**Finding the pressure that gives BP (wurtzite) the required basal-plane lattice thermal conductivity at 300 K**

To find the pressure that gives BP (wurtzite) a basal-plane lattice thermal conductivity at 300 K of 531.49 W/(m K) (within 6.00 W/(m K)), we ran a series of PBEsol calculations in GPAW. Keep in mind that the calculations are available at 0, 1.5, 3 and 6 GPa and at no other settings.

We start at 0 GPa. This gives 475.01 W/(m K).

We began at the edge of the range of settings, and the value fell short. The search can only continue on the remaining side, and the next candidate is 1.5 GPa, giving 502.99 W/(m K).

Drawing a straight line through the last two results, the target falls at about 3.0 GPa. The nearest setting we can use is 3 GPa. It gives 531.25 W/(m K).

This is acceptably close to the target of 531.49 W/(m K), so the search is complete.